I looked for the pressure at which CaC2 (I4/mmm) has an elastic constant C13 of 23 GPa, allowing 1 GPa either way, using PBEsol in Quantum ESPRESSO. Runs are possible only at the following settings: 0, 5, 10, 15 and 20 GPa.

The calculation at 20 GPa, the first of the series, gave 27 GPa. With the extreme setting of the first run giving too high a result, every remaining candidate lay on a single side of it. Of these, 10 GPa was tried next, and the calculation returned 23 GPa. With this result the target is met within the tolerance, after two runs.